Calculations with UPET at the PET-OMat-S level are used to find the biaxial strain in the (111) plane at which V6AlSb (Pm-3) has a strain normal to the plane of -3.526 % ± 0.400 %. The permitted settings are -3, -1.5, +1.5 and +3 %. No other values can be requested.

Starting value: 2.167 % at -1.5 %.

The current value is too high. Since a crystal that is stretched in a plane usually gets thinner across it, the next setting is +1.5 %, which gives -2.052 %.

From the last two points, a straight line predicts the target at about +2.5 %. Running at +3 %, the nearest available value, gives -3.616 %.

The result matches -3.526 % within the tolerance. The search ends after three runs.